# The band gap we want: a search through crystals of space group I-4

The question is which of 15 crystals of space group I-4 has a band gap of 4.55 eV, within 0.10 eV. I calculate the band gap with LDA in VASP 6.6.1, one candidate at a time.

From earlier calculations, the candidates have the following values of mean nearest-neighbour distance.

```
candidate,mean nearest-neighbour distance (Å)
Be2SiSnN4,1.797
HfHg2Se4,2.547
SrTiSnPbO6,2.080
Pd3As,2.465
Ga4Sb2PN,2.184
MgGeSn2N4,1.987
YNbGe2O8,1.830
Cd2GeSnAs4,2.503
BAsO4,1.501
SiGeSn2O8,1.778
MgGePb2N4,2.011
Al4Sb2AsP,2.454
Ga2CdS4,2.301
Pd3P,2.381
Hg2SnSe4,2.583
```

Among crystals of space group I-4, a larger mean nearest-neighbour distance mostly goes with a smaller band gap, according to earlier results. That guides which candidate I try.

My first calculation is for Cd2GeSnAs4 and gives 0.00 eV. The result falls short, so a crystal with a smaller mean nearest-neighbour distance comes next. For BAsO4 (1.501 Å) I get 4.48 eV. This lies within the tolerance, so the search ends with this crystal after two runs.